### Finding the strain along [100] under uniaxial stress at which Si3Sn (P-4m2) reaches a target volume per atom

The goal is a volume per atom of 23.39 Å³ for Si3Sn (P-4m2), within 0.02 Å³, by adjusting the strain along [100] under uniaxial stress. The runs below were done with r2SCAN in VASP. Only the following settings can be run: -2.4, -1.6, -0.8 and 0 %.

I started at -1.6 %, which gives 23.16 Å³. So far the result is too low, and because stretching a crystal usually gives it more volume, the search moves to -0.8 %. That run gives 23.28 Å³.

A linear estimate based on the last two runs suggests -0.07 %. The closest setting is 0 %, and the calculation there gives 23.39 Å³. That falls within the tolerance around the target, which ends the search.